At which pressure does the lattice parameter c of TiSnPbC (Pmm2) reach 6.9613 Å, within 0.0020 Å? We answer this with LDA calculations in SIESTA 5.4.2. The choice is restricted to the settings 0, 1, 2 and 3 GPa, since runs are possible at these values only.

The first run, at 0 GPa, gives 6.9963 Å. So far the value is too high. Since pressure usually shortens the lattice parameters, the next run moves to the side that this points to, with 2 GPa, and gives 6.9719 Å. A linear estimate from the last two results puts the target near 2.9 GPa. We therefore run at 3 GPa, the closest available setting, and obtain 6.9608 Å. With the result inside the tolerance around the target of 6.9613 Å, the search is complete.